## Finding the biaxial strain in the (100) plane that gives HfWO5 (Pm) the band gap we want

We want the biaxial strain in the (100) plane at which the band gap of HfWO5 (Pm) reaches 0.740 eV, within 0.060 eV, and we find it with PBE calculations in SIESTA. We take the crystal structures as relaxed beforehand with PBEsol, and compute everything here on top of them. We can only run calculations at -3, -1.5, 0 and +3 %, so those are the settings we have to work with.

We begin with 0 %, which gives 0.302 eV. We're below the target, but with a single run we can't tell which direction helps. So we run at -3 % and get 1.280 eV. A straight line through the last two runs hits the target at about -1.3 %. The nearest setting we can use is -1.5 %, and it gives 0.710 eV. That is within the tolerance, so we stop here after three runs.